The volume per atom should be 12.0 Å³, within 0.6 Å³. Candidates: 8 crystals of two elements, calculated in turn with r2SCAN+rVV10 in the unnamed plane-wave code.

The mean atomic mass is already known for every candidate:

| candidate | mean atomic mass (u) |
|---|---|
| CdF2 (P6_3mc) | 50.1 |
| KBr (rock salt) | 59.5 |
| GaP (zinc blende) | 50.3 |
| CoBr2 (CdI2 type) | 72.9 |
| Ga2O3 (P-3m1) | 37.5 |
| Ti3Al (Fm-3m) | 42.6 |
| ZrO2 (P4_2/nmc) | 41.1 |
| SnSe2 (2H-MoS2 type) | 92.2 |

In earlier results for crystals of two elements, mean atomic mass and volume per atom mostly rise together: a higher mean atomic mass goes with a larger volume per atom. The next candidate is chosen on that basis.

CoBr2 is calculated first and gives 24.3 Å³. Too high, so a crystal with a lower mean atomic mass is next: ZrO2 (mean atomic mass 41.1 u). It gives 11.2 Å³. A linear estimate puts the target at a mean atomic mass of about 43.0 u. Ti3Al comes nearest with 42.6 u and yields 16.5 Å³. The search ended without a match. Based on the results so far and the search rule, the wanted crystal should have a mean atomic mass between 41.1 u and 42.6 u, but none of the untried candidates falls in that range. The closest result was that of ZrO2, at 11.2 Å³.